### Which strain along [010] under uniaxial stress puts the minimum direct gap of LaScHf2O7 (C2) where I want it

Goal: a minimum direct gap of 4.415 eV for LaScHf2O7 (C2), within 0.005 eV, by tuning the strain along [010] under uniaxial stress. Calculations: PBEsol in Quantum ESPRESSO 7.5. My runs have to be done at one of -0.8, 0, +0.8 and +1.6 %.

Run 1 at −0.8 %: 4.306 eV. My starting point was already at the end of the range, and the result there was too low. That leaves only one direction to go, so the next run was 0 %, which gave 4.344 eV. The last two runs, joined by a straight line, point to about +1.49 %. The closest I can take is +1.6 %, which gives 4.413 eV. Good enough: the result is within tolerance, and I made three runs in total.